The target is a density of 18.7 g/cm³, within 0.3 g/cm³, among 12 crystals of space group I4/mmm that contain tungsten. Each candidate is calculated separately with PBEsol in VASP 6.6.1.

Known values of mean atomic mass for the candidates:

\begin{tabular}{lr}
\hline
candidate & mean atomic mass (u) \\
\hline
W3Mo2 & 149 \\
K3W2Br10O & 81 \\
Nb2W2C3 & 84 \\
NbW4 & 166 \\
TaW2 & 183 \\
ZrW2Si2 & 103 \\
Ti2W & 93 \\
W2Mo & 155 \\
W2Mo3 & 131 \\
TaWMo10 & 110 \\
Ga3W & 98 \\
WSi2 & 80 \\
\hline
\end{tabular}

Among crystals of space group I4/mmm that contain tungsten, a higher mean atomic mass mostly goes with a higher density, according to earlier results. The search uses this.

The first result, for Ga3W, is 10.9 g/cm³. That is too low, so a crystal with a higher mean atomic mass comes next: NbW4, with 166 u. It gives 17.2 g/cm³. The last two results, joined by a straight line, suggest a mean atomic mass of about 182 u. Among the rest, TaW2 (183 u) is nearest. It gives 18.7 g/cm³. Being close enough to 18.7 g/cm³, this crystal ends the search.